Which of these 13 crystals that contain germanium has a shear modulus of 51.45 GPa, to within 3.00 GPa? We work through them one at a time with PET-OMat-S in UPET.

The following table collects the mean nearest-neighbour distance of the candidates from earlier calculations.

```
candidate,mean nearest-neighbour distance (Å)
Ir2SiGe (P2_1),2.499
CoPtSi2Ge2 (R-3m),2.403
Ge4Sn3Se7 (C2/m),2.823
ZrTi2VSi6Ge2 (C222),2.581
ZnBeGe2N4 (I-4),1.855
ZnGeP2 (I-42d),2.362
NiPd2IrGe2 (P-4m2),2.447
Sr2Cu2SiGe (Pmm2),2.693
Co3NiSi3Ge (R3),2.328
Ag2GePbS4 (C2/m),2.669
Nb3V3GeSn (Pmm2),2.524
Pd2SiGe (Pmma),2.556
Mg6SiGe2 (Immm),2.761
```

To pick candidates we lean on earlier results for crystals that contain germanium: those with a larger mean nearest-neighbour distance mostly have a lower shear modulus.

The first candidate is Ag2GePbS4. Its shear modulus comes out as 18.17 GPa.

Too low. The next candidate is CoPtSi2Ge2, with a smaller mean nearest-neighbour distance of 2.403 Å, and it gives 32.08 GPa.

That is too low, so next we take a crystal with a smaller mean nearest-neighbour distance: Co3NiSi3Ge, whose mean nearest-neighbour distance is 2.328 Å. It gives 89.70 GPa.

A linear estimate from the last two results points to a mean nearest-neighbour distance of about 2.378 Å. The closest remaining candidate is ZnGeP2, at 2.362 Å. It gives 50.26 GPa.

That is close enough to 51.45 GPa, and this crystal is the one we were after.